This search looks for the biaxial strain in the (001) plane that gives BAs (zinc blende) a band gap of 1.28 eV ± 0.06 eV. The runs are made with GLLB-SC in GPAW 26.7.0. The structures were relaxed with PBEsol before these calculations. Runs are possible only at 0, +1, +2 and +3 %.

The first run is at 0 % and gives 1.73 eV. The first run used an end setting. Its result is too high. So the remaining candidates all lie on one side. The run at +1 % comes next. It yields 1.44 eV. A linear estimate from the last two runs puts the target at about +1.6 %. The closest setting on offer is +2 %. It gives 1.15 eV. The results for +1 % and +2 % lie on either side of 1.28 eV. These are neighbouring settings. Neither falls within the tolerance. The closer result comes from +2 %: 1.15 eV. A straight line between them would reach 1.28 eV near +1.6 %.